# Setting the density of Zn6Cd2SeS7 (P3m1) by varying the biaxial strain in the (0001) plane

We determine the biaxial strain in the (0001) plane at which Zn6Cd2SeS7 (P3m1) has a density of 4.404 g/cm³. The tolerance is 0.008 g/cm³. Calculations use Stillinger-Weber as implemented in LAMMPS 22 Jul 2025. Calculations are available only at -1.6, -0.8, 0, +0.8 and +1.6 %.

The first run, at 0 %, gives 4.481 g/cm³. The result to date is too high. The next step follows from the fact that stretching a crystal usually lowers its density. Setting +1.6 % gives 4.402 g/cm³. At +1.6 %, we obtain 4.402 g/cm³. This satisfies the target of 4.404 g/cm³.